Using PBE+D3 in VASP 6.6.1, I searched for the biaxial strain in the (11-20) plane that gives GaAlN2 (P3m1) a density of 4.56 g/cm³, within 0.01 g/cm³. Only the settings -1, 0, +1 and +2 % can be calculated here.

At 0 %, the first result is 4.69 g/cm³.

The last result was too high. Since stretching a crystal usually lowers its density, the target lies toward +1 %, and that run gave 4.63 g/cm³.

A linear estimate gives about +2.2 %. The nearest setting to that is +2 %, where the result is 4.56 g/cm³.

It meets the target of 4.56 g/cm³ within the tolerance, so I made no further runs.